### Setting the band gap of MoSeS (single layer) through the biaxial strain in its plane

Runs with PBE in GPAW are to find the biaxial strain in its plane at which the band gap of MoSeS (single layer) is 1.521 eV, within 0.020 eV. Geometries come from an earlier relaxation with PBEsol. Runs are possible only at -1, 0, +1 and +2 %.

At 0 % the result is 1.676 eV. The result is too high. To find the direction, a run at +1 % follows: 1.528 eV. The target of 1.521 eV is met within tolerance, so the search stops here.